I now ask what biaxial strain in the (0001) plane brings the mean nearest-neighbour distance of BaSr2Ti3O9 (P-3m1) to 2.131 Å, allowing a tolerance of 0.001 Å. To find out, I carried out a series of PBEsol calculations in VASP 6.6.1. The available data are limited to the settings 0, +0.75, +1.5 and +2.25 %.

The run at 0 %, with which I began, gives 2.118 Å. The search has so far produced a value that is too low. As stretching a crystal usually moves its atoms apart, the setting to try next is +1.5 %. Its result is 2.130 Å. This lies within the tolerance of the target, so I end the search here, after two runs.